**Tuning the band gap of MgZnGe2O6 (R3) by strain along [11-20] under uniaxial stress**

The aim was to find the strain along [11-20] under uniaxial stress at which the band gap of MgZnGe2O6 (R3) came to 4.89 eV, within 0.01 eV. The runs used HSE06@PBE in GPAW 26.7.0. The atomic positions and cells came from an earlier relaxation with PBEsol. Only a fixed set of settings was available for the simulations: -2.4, -1.6, -0.8 and 0 %.

At 0 %, the starting point, the result was 4.82 eV.

An extreme setting opened the search and produced a value below the target. The next step therefore went the only way left, to -1.6 %, where the result was 4.89 eV. This matched 4.89 eV closely enough, and the search was complete.